Selecting from crystals of space group Pm a crystal with a chosen shear modulus

Which of 12 crystals of space group Pm reaches a shear modulus of 31.39 GPa, within 1.00 GPa, is settled by calculation. With SevenNet-0+D3(BJ) in SevenNet, the candidates are treated one at a time. For each candidate, the mean nearest-neighbour distance is already known from previous calculations, and the table below gathers them.

| candidate | mean nearest-neighbour distance (Å) |
|---|---|
| ScBi2SbTe4Se2 | 2.888 |
| W4Te3S5 | 2.486 |
| Bi2Sb2TeSe2S3 | 2.766 |
| CaHfTiPbO6 | 2.031 |
| Sb4SeS3I4 | 2.746 |
| Bi4S4ICl3 | 2.751 |
| Bi4Sb4Te5SeS6 | 2.814 |
| MgCdHg2Te4 | 2.803 |
| Sb8Se3S9 | 2.600 |
| Ga8As3P5 | 2.373 |
| Al8As3P5 | 2.375 |
| Al3GaB2P6 | 2.140 |

Within crystals of space group Pm, earlier results show a larger mean nearest-neighbour distance mostly paired with a lower shear modulus, and this is what guides the choice here.

1. The first candidate is ScBi2SbTe4Se2, whose shear modulus comes out as 11.59 GPa.
2. The value falls short, so we pick Al8As3P5, whose mean nearest-neighbour distance is smaller at 2.375 Å. It yields 31.52 GPa.

Its result lies within the tolerance of the target, so this is the crystal sought, found after two runs.